# Finding the biaxial strain in the (110) plane that gives Cs2Sn2Br3Cl3 (P4mm) the wanted minimum direct gap

The question here is at which biaxial strain in the (110) plane the minimum direct gap of Cs2Sn2Br3Cl3 (P4mm) reaches 1.23 eV, within 0.02 eV. We answer it with HSE06@PBE calculations in GPAW. Before these calculations, all structures were relaxed with PBEsol. The available settings are -0.8, 0, +0.8 and +1.6 %, and no others can be run.

We start at 0 % and get 1.11 eV. The value is too low, but one run does not show the direction. We try -0.8 % next and get 0.95 eV.

A linear estimate based on the last two runs lands at about +0.60 %. The run at the nearest setting, +0.8 %, gives 1.22 eV. This falls inside the tolerance, so the search is finished.